The question is at which pressure the minimum direct gap of GaCuO2 (R-3m) reaches 1.94 eV, within 0.03 eV. Calculations with PBEsol in VASP 6.6.1 answer it. Only the settings 0, 5, 10, 15 and 20 GPa are available for runs.

At 0 GPa, the first run gives 1.65 eV.

Run 1 used the outermost setting. The value was below the target. Settings past this end do not exist. The search therefore continues inward with 5 GPa. This run gives 1.80 eV.

The last two results define a straight line. It meets the target near 9.7 GPa. The next run is at 10 GPa, the nearest available setting, and gives 1.94 eV.

The target of 1.94 eV is met within the tolerance. The search stops here.